The aim is to find the biaxial strain in the (001) plane at which the band gap of LaYAl2O6 (I-42m) reaches 3.48 eV, within 0.02 eV. This is determined by calculations with PBE in GPAW. Runs can be performed at -3, -2, -1 and 0 %, and at no other setting.

The search starts at 0 %, with a result of 3.69 eV. The first run used the extreme setting at one end of the available range, and its value was already too high. Only settings on one side of it could therefore bring the value down, and the next run used -2 %, which gave 3.49 eV. This is within the tolerance, and the search was stopped after two runs.